# A wanted volume per atom for Al3GaB2P6 (Cm), reached by changing the share of P replaced by As

This search looks for the share of P replaced by As that gives Al3GaB2P6 (Cm) a volume per atom of 19.6 Å³, within 0.1 Å³. All runs use PET-OMat-S in UPET. The choice is limited to 0, 16.7, 66.7, 83.3 and 100 %. Runs at other settings are not possible.

Starting point: 100 %. Result: 20.1 Å³.

An extreme setting was used for the first run. The value it gave was too high. The search can only move one way from there. 83.3 % came next. It gave 19.6 Å³. The target was 19.6 Å³. This result is within the tolerance. No further runs are needed.